### Which share of O replaced by N gives the wanted gap between filled and empty levels for Si2GeO6 (C2)

At which share of O replaced by N does the gap between filled and empty levels of Si2GeO6 (C2) equal 1.940 eV, within 0.010 eV? Calculations with r2SCAN+D3(BJ) in the unnamed code settle it. Relaxation of the structures was done first, with PBE. Settings are fixed in advance. They are 0, 2.78, 4.17 and 16.67 %, and runs are possible at these only.

The opening run uses 16.67 %. It yields 1.637 eV. Run one sat at the edge of the available settings. It came out too low. The remaining candidates all lie on one side. Next is 4.17 %. Its value is 1.935 eV. This lies within the tolerance. The search took two runs.